The lattice parameter b of NbW2Mo (Pm) depends on the pressure, and r2SCAN runs in VASP 6.6.1 are used to find where it reaches 4.5005 Å, within 0.0020 Å. Runs are available only at the following settings: 0, 2, 4 and 6 GPa.

The first run, at 0 GPa, gives 4.5120 Å. 4 GPa is chosen next because the value is too high and pressure usually shortens the lattice parameters. The calculation returns 4.4911 Å.

The last two runs define a straight line that meets the target at about 2.2 GPa. The nearest possible setting, 2 GPa, yields 4.5015 Å. The result matches the target 4.5005 Å within the tolerance, so no further runs are needed.